**Band gap of TaV2SbO10 (P4) as a function of biaxial strain in the (001) plane**

At which biaxial strain in the (001) plane does the band gap of TaV2SbO10 (P4) reach 1.553 eV, within 0.007 eV? Calculations with RPBE in SIESTA are used to find out. For the record, PBEsol was used to relax the crystal structures before these values were calculated. For this, the options are -1.6, -0.8, 0, +0.8 and +1.6 %, with nothing outside that list.

At 0 %, the first result is 1.494 eV.
The value is too low so far. One run is not enough to tell which direction helps, so we try +0.8 % next, which gives 1.451 eV.
By a linear estimate from the last two points, the target sits at about -1.10 %. The run at -0.8 %, the closest available, gives 1.535 eV.
The last step went the right way but not far enough, so the next run goes further, to -1.6 %. It gives 1.572 eV.
The search ends without a match. The target of 1.553 eV falls between the results for the neighbouring settings -1.6 % and -0.8 %, and both miss the tolerance. -0.8 % comes closest with 1.535 eV. Interpolating linearly puts the target at roughly -1.19 %.